**Search over biaxial strain in the (100) plane for a set volume per atom in MnFe2Pt (Pmm2)**

This brief seeks the biaxial strain in the (100) plane that brings the volume per atom of MnFe2Pt (Pmm2) to 13.520 Å³ within 0.006 Å³, using PBE in the unnamed code. Only the following settings can be calculated: 0, +1, +2 and +3 %.

Starting at 0 % gives 13.429 Å³.

With the result too low and given that stretching a crystal usually gives it more volume, the search moves to +2 %: 13.522 Å³.

That meets the target of 13.520 Å³ within the tolerance, and the search stops after two runs.

An exact value of 13.520 Å³ would lie at roughly +1.96 %, interpolated between runs.